Finding the biaxial strain in the (100) plane that gives AlGa2InO6 (Cm) a chosen minimum direct gap

At what biaxial strain in the (100) plane does the minimum direct gap of AlGa2InO6 (Cm) reach 2.11 eV, within 0.01 eV? We answer this with calculations using PBE in Quantum ESPRESSO 7.5. Only the following settings are available for runs: 0, +0.5, +1 and +1.5 %.

The first run, at +1 %, gives 2.14 eV.

Too high, but a single point says nothing about the slope. We therefore run at +0.5 %, which gives 2.17 eV.

Drawing a straight line through the last two results, we expect the target near +1.50 %. We run at +1.5 %, the closest setting available, and obtain 2.11 eV.

The value falls within the tolerance, so no further runs are needed. In all, the search took three runs.